# Progress report: searching crystals with the cubic perovskite structure for a given lattice parameter a

The question is which of 9 crystals with the cubic perovskite structure has a lattice parameter a of 3.96 Å, within 0.07 Å. I answer it by calculating the candidates one after another with r2SCAN in GPAW. The candidates are listed below with their known values of mean atomic mass.

| candidate | mean atomic mass (u) |
|---|---|
| BaWO3 | 73.83 |
| NaPbI3 | 122.18 |
| NaCaF3 | 24.01 |
| CsCdCl3 | 70.33 |
| CsSrCl3 | 65.38 |
| NaNbO3 | 32.78 |
| KNbSe3 | 73.78 |
| CsZnCl3 | 60.93 |
| ScInO3 | 41.55 |

To choose the next candidate, I relied on earlier results for crystals with the cubic perovskite structure: in these, a higher mean atomic mass mostly comes with a larger lattice parameter a.

First I calculated NaPbI3, and the lattice parameter a is 6.32 Å. Since the result is too high, I moved to ScInO3, whose mean atomic mass is lower at 41.55 u. The result is 4.01 Å. This crystal is the one that matches the target of 3.96 Å, so the search is complete.